## A search among single layers for a given band gap

Using revPBE in SIESTA 5.4.2, we calculate the band gap of 12 single layers one by one until one reaches 3.13 eV within 0.07 eV. The table below lists the mean nearest-neighbour distance of every candidate from earlier calculations.

| candidate | mean nearest-neighbour distance (Å) |
|---|---|
| ZnO | 2.03 |
| ZrSnTe4 | 2.96 |
| HfSnTe2Se2 | 2.79 |
| WMoS4 | 2.43 |
| NbSeO | 2.29 |
| AlN | 1.82 |
| CoSe2 | 2.43 |
| MoS2 | 2.43 |
| ZrSnS4 | 2.60 |
| Ge2AsP | 2.44 |
| PtO2 | 2.06 |
| HfWTe2Se2 | 2.69 |

Among single layers, a larger mean nearest-neighbour distance mostly goes with a smaller band gap, according to earlier results. The search uses this to pick the next candidate.

For Ge2AsP, the first candidate, we obtain a band gap of 1.59 eV.

The value falls short, so we move to ZnO, with a smaller mean nearest-neighbour distance of 2.03 Å. It returns 1.17 eV.

With ZnO, the value moves away from the target despite the rule of thumb. The mean nearest-neighbour distance is thus not the only factor, and we go on. Since the value lies below the target, we choose a smaller mean nearest-neighbour distance and calculate AlN (1.82 Å), which gives 3.14 eV.

With this result the search finds its crystal and stops after three runs.